The strain normal to the plane of MgNi3O4 (Pm-3m) as a function of biaxial strain in the (11-20) plane

For MgNi3O4 (Pm-3m), we seek the biaxial strain in the (11-20) plane that brings the strain normal to the plane to 0.90 %, allowing a deviation of 0.20 %. The values come from LAMMPS 22 Jul 2025 calculations with rigid-ion Morse. Calculations are available at -2.4, -1.2, +1.2 and +2.4 % and at no other settings.

The search opens with a run at +2.4 %, which gives −1.43 %. The value so far is too low. Since a crystal that is stretched in a plane usually gets thinner across it, the next setting is +1.2 %, which gives −0.76 %. Moving the same way as before, but further, the next run at −2.4 % gives 1.75 %. According to a straight line through the two most recent results, the target lies at about −1.2 %. Since the nearest setting available is −1.2 %, the next run is made there and gives 0.83 %. Since this falls within the tolerance, the search is complete.